# Selecting one of the films with (100) faces by its ionisation energy

Which of 13 films with (100) faces has an ionisation energy of 6.90 eV, within 0.20 eV? The ionisation energy is calculated for one candidate at a time with HSEsol in VASP. Before these calculations, the structures were relaxed with a different method, PBEsol. For each candidate, the band gap is already known from earlier calculations:

| candidate | crystal structure | film | band gap (eV) |
|---|---|---|---|
| GaIn2As3(100) | I-4m2 | 8.4 Å | 1.50 |
| Si2Sn(100) | I4_1/amd | 6.1 Å, H-capped | 1.52 |
| ZnHg2Te2Se(100) | Imm2 | 4.4 Å | 2.01 |
| SiGeO4(100) | P-42_1m | 6.5 Å | 4.83 |
| HfTiO4(100) | C2 | 9.7 Å | 4.59 |
| SiGe(100) | Pmma | 9.8 Å, H-capped | 1.65 |
| ZrTiO4(100) | I-4m2 | 7.8 Å | 4.57 |
| Al3Ga2As3P2(100) | Imm2 | 7.9 Å | 1.73 |
| PaSbP(100) | – | 9 Å, P at the surface | 0.35 |
| HgCdTe2(100) | Pmn2_1 | 6.9 Å | 2.11 |
| SiGeSn(100) | C2/m | 18.6 Å, H-capped | 0.87 |
| GaInS2(100) | Pmn2_1 | 7.6 Å | 1.76 |
| SiO2(100) | rutile | 4.2 Å | 6.53 |

For films with (100) faces, earlier results suggest that the ionisation energy is mostly higher where the band gap is larger. The choice of candidates follows this trend. The calculation for HfTiO4(100), the first candidate, gives 8.82 eV. The result is above the target. The next candidate, HgCdTe2(100), has a smaller band gap of 2.11 eV and gives 5.81 eV. The value falls short of the target. Next is ZrTiO4(100), which has a larger band gap (4.57 eV), and it gives 7.89 eV. The search ended without a match. Judging by the results so far and the rule that guided the search, the wanted crystal should have a band gap between 2.11 eV and 4.57 eV, but none of the untried candidates falls in that range. The closest result was that of ZrTiO4(100), at 7.89 eV.